### Search for a wanted maximum gap near the Fermi level among tin-doped crystals

The goal is a maximum gap near the Fermi level of 1.53 eV, within 0.10 eV, and the candidates are 13 tin-doped crystals. Calculations with r2SCAN in VASP are done for one candidate at a time.

For each candidate, the change in volume per atom has been calculated before. These values are collected in the table below.

```
candidate	crystal structure	defect	change in volume (%)
Al4GeO8	C2/m	Sn-doped, cell of 26 atoms	6.73
AlGa4As5	I-4	Sn-doped, cell of 30 atoms	1.79
B3SbAs2	P3m1	Sn-doped, cell of 24 atoms	2.26
MgSiAs2	I-42d	Sn-doped, cell of 32 atoms	2.12
AlGa5Sb6	P3m1	Sn-doped, cell of 36 atoms	-0.05
Ga3Sb2As	I-4m2	Sn-doped, cell of 30 atoms	1.44
MgSiN2	Pna2_1	Sn-doped, cell of 32 atoms	3.69
AlCdAsSe	R3m	Sn-doped, cell of 28 atoms	2.88
Al2In3As5	Imm2	Sn-doped, cell of 30 atoms	1.04
AlAgSiO4	I-4	Sn-doped, cell of 35 atoms	3.47
HfTi3O8	P2	Sn-doped, cell of 24 atoms	1.67
AlInAs2	P-4m2	Sn-doped, cell of 32 atoms	2.37
LiGa2CuSe4	I-4	Sn-doped, cell of 32 atoms	2.69
```

Since earlier results for tin-doped crystals mostly pair a larger change in volume per atom with a larger maximum gap near the Fermi level, the change in volume per atom of each candidate serves as a guide to its maximum gap near the Fermi level.

A first calculation for Sn-doped AlGa5Sb6 gives a maximum gap near the Fermi level of 0.32 eV.

Since the value is too low, the next choice is Sn-doped Ga3Sb2As, with a larger change in volume per atom of 1.44 %. The result is 0.21 eV.

With Sn-doped Ga3Sb2As, the value moved away from the target despite the rule of thumb, so the change in volume per atom is not the whole story. The search carries on from here. Since the value is too low, the next choice is Sn-doped AlCdAsSe, with a larger change in volume per atom of 2.88 %. The result is 1.23 eV.

A linear estimate from the last two results places the target near a change in volume per atom of 3.30 %. The closest remaining candidate is Sn-doped AlAgSiO4 (3.47 %), which gives 1.60 eV.

With this result, the search for a crystal near 1.53 eV is complete.